The aim is to find, among 9 crystals of space group C2, one with a formation energy of -0.79 eV/atom to within 0.10 eV/atom. Candidates are calculated one after another using optB88-vdW in SIESTA 5.4.2.

Known values of the mean atomic mass for all candidates appear in the table below.

```
candidate    mean atomic mass (u)
YInSi2O7                    33.81
Si5Ge7                      54.07
SiSnPb2Cl12                 61.66
TaAl2W3Mo2                 122.29
KLiTaNbO6                   41.59
TaNb2Al2W3                 121.53
Ti2TaAl2W3                 110.27
KInP2S7                     40.03
Na2TaNbO6                   41.58
```

Previous results show a trend within crystals of space group C2: a higher mean atomic mass mostly goes with a higher formation energy. The search uses this to choose.

The first candidate is TaAl2W3Mo2, with a calculated formation energy of -0.14 eV/atom. This is too high, so a crystal with a lower mean atomic mass comes next: Ti2TaAl2W3, whose mean atomic mass is 110.27 u. It gives -0.13 eV/atom. For Ti2TaAl2W3, the result departs from the target instead of approaching it, so the mean atomic mass alone does not decide the outcome. The search goes on. Since the result exceeds the target, the next candidate is Si5Ge7, with a lower mean atomic mass of 54.07 u. Its result is 0.02 eV/atom. Against expectation from the mean atomic mass, the value for Si5Ge7 lies further from the target. Other factors evidently play a part, and the search continues. A lower mean atomic mass is needed after this high result, and KInP2S7, at 40.03 u, is calculated next, giving -0.75 eV/atom. The result matches the target of -0.79 eV/atom within the tolerance, so this is the crystal that was looked for.